At which pressure does the mean nearest-neighbour distance of In2TeSe (P4/mmm) reach 3.1104 Å, within 0.0050 Å? We answer this with PBEsol calculations in Quantum ESPRESSO 7.5. The available settings are 0, 1.5, 3 and 6 GPa, and no others can be used for a run.

The starting run at 0 GPa comes out at 3.1395 Å.

So far the result is too high. We know that pressure usually brings the atoms closer together, and this tells us which side to move to. The next setting is 1.5 GPa, and it gives 3.1117 Å. With this, we are within the tolerance of the target, and no further runs are needed.